### Finding the share of P replaced by As that gives MgGeP2 (I-42d) a chosen volume per atom

At which share of P replaced by As does the volume per atom of MgGeP2 (I-42d) reach 25.57 Å³, within 0.10 Å³? Calculations with SevenNet-0 in SevenNet 0.13.0 answer this. Runs can be made at 0, 25, 50, 75 and 100 % only.

A first calculation at 75 % yields 24.72 Å³. The value is too low. With only one run, the direction is unclear. A run at 25 % gives 23.29 Å³.

The last step went the wrong way. The next run is at 100 %, on the other side. It gives 25.53 Å³. The value is within the tolerance of the target, so the search stopped.

The following table summarizes the runs. Their order is the order in which they were made.

| share replaced (%) | volume per atom (Å³) |
|---|---|
| 75 | 24.72 |
| 25 | 23.29 |
| 100 | 25.53 |